Target: an effective hole mass of 0.40 mₑ ± 0.01 mₑ for Cs2CuBiCl6 (Fm-3m). The setting varied is pressure, and each run is an optB88-vdW calculation in VASP. Structures were taken as relaxed with PBEsol prior to the calculations reported here. The available settings are limited to 0, 2, 4 and 8 GPa.

A first calculation at 0 GPa returns 0.47 mₑ. The first run used a setting at one end of the available range, and its value was too high. Only settings on one side therefore remain, and the next is 2 GPa, which gives 0.43 mₑ. The last two runs, joined by a straight line, point to about 3.5 GPa. Taking the nearest available setting, 4 GPa, gives 0.40 mₑ. The result falls within the tolerance, which completes the search.